### A target density among crystals of space group Pa-3

Which of 14 crystals of space group Pa-3 has a density of 3.6 g/cm³, within 0.4 g/cm³? Candidates are calculated one at a time, using PBEsol in the unnamed plane-wave code. The table below gives the known mean atomic mass of each candidate.

| candidate | mean atomic mass (u) |
|---|---|
| ZnO2 | 32 |
| SnO2 | 50 |
| IrO2 | 75 |
| MgF2 | 21 |
| AuSb2 | 147 |
| RuS2 | 55 |
| ZnSe2 | 74 |
| GaAs | 72 |
| PtAs2 | 115 |
| PtSb2 | 146 |
| Bi2Pt | 204 |
| NiS2 | 41 |
| FeS2 | 40 |
| MgO2 | 19 |

For crystals of space group Pa-3, mean atomic mass and density tend to rise together. Earlier results show a higher mean atomic mass mostly paired with a higher density. This steers the choice.

PtSb2 is calculated first. It gives 10.8 g/cm³. Too high. ZnO2, with a lower mean atomic mass of 32 u, comes next. It yields 5.6 g/cm³. The value lies above the target. A candidate with a lower mean atomic mass is needed. MgO2, at 19 u, gives 3.3 g/cm³. This is the crystal sought. The search ends.